Here we search among crystals. There are 10 crystals of space group P-6 that contain phosphorus to choose from. We want a formation energy of -0.63 eV/atom (within 0.02 eV/atom). Each calculation uses VASP with PBE and covers one candidate. Earlier calculations give the mean nearest-neighbour distance of each candidate. They are listed below.

| candidate | mean nearest-neighbour distance (Å) |
|---|---|
| Ca3Ag3AsP2 | 2.7842 |
| Ta2NbP3 | 2.4398 |
| Ca3Hg3As2P | 2.9739 |
| Sr3Hg3As2P | 3.0785 |
| Ge3Sn3P5N3 | 2.1669 |
| Fe6As2P | 2.3000 |
| Ba3Hg3As2P | 3.1811 |
| Mg3Hg3As2P | 2.7996 |
| Ca3Ag3SbP2 | 2.8218 |
| ScIr6AsP3 | 2.3387 |

For crystals of space group P-6 that contain phosphorus, past results show a trend. When the mean nearest-neighbour distance is larger, the formation energy is mostly lower. We let this guide the search.

Candidate one is Ca3Hg3As2P, with a result of -0.59 eV/atom. Above the target, so the next candidate should have a larger mean nearest-neighbour distance. Sr3Hg3As2P, at 3.0785 Å, gives -0.64 eV/atom. That is our crystal. In total we made two runs.